This section determines which biaxial strain in the (0001) plane brings the mean nearest-neighbour distance of GeSb4Te7 (P-3m1) to 3.065 Å within 0.002 Å, using rev-vdW-DF2 in VASP. Calculations are available only at -1.5, 0, +1.5 and +3 %.

At −1.5 %, the starting point, the value is 3.016 Å. So far the value is too low. It is known that stretching a crystal usually moves its atoms apart. The next run accordingly used 0 % and obtained 3.033 Å.

A straight line through the last two runs reaches the target at about +2.8 %. The nearest available setting is +3 %, which gives 3.065 Å. This meets the target 3.065 Å within the tolerance, and no further run is needed.